Target: a mean nearest-neighbour distance of 2.691 Å for MgZnSe2 (R-3m), to within 0.001 Å. Variable: pressure. Calculations: PBE, GPAW 26.7.0. Calculations are available only at 0, 0.5, 1 and 1.5 GPa.

An initial calculation at 0 GPa gives 2.704 Å. It is known that pressure usually brings the atoms closer together. As the value so far is too high, the search continued with 0.5 GPa. The result was 2.697 Å. By a linear estimate from the two latest runs, the target lies at about 0.93 GPa. The run is made at 1 GPa, the nearest possible setting, and gives 2.691 Å. This meets the target within the tolerance. No further runs were made.

All runs described above are listed below in the order in which they were carried out.

```
pressure (GPa)  mean nearest-neighbour distance (Å)
0                                             2.704
0.5                                           2.697
1                                             2.691
```